For 9 crystals with the zinc-blende structure, the aim was to find one with a lattice parameter a of 5.666 Å, within 0.060 Å. The lattice parameter a was obtained one candidate at a time, with MS2 in GPAW 26.7.0. The mean atomic mass is already known for every candidate and is listed below:

| candidate | mean atomic mass (u) |
|---|---|
| AgS | 69.97 |
| SiSn | 73.40 |
| AlSb | 74.37 |
| AlAs | 50.95 |
| AlP | 28.98 |
| GeSn | 95.67 |
| AlN | 20.49 |
| SnC | 65.36 |
| TiC | 29.94 |

For crystals with the zinc-blende structure, a higher mean atomic mass has been found in earlier results to go mostly with a larger lattice parameter a. The choice was guided by this. For AlSb, the first candidate, the lattice parameter a came out as 6.163 Å. To bring the result down, AlAs was taken next, as its mean atomic mass of 50.95 u is lower. It gave 5.685 Å. The target of 5.666 Å is met within the tolerance, so this crystal is the one that was sought.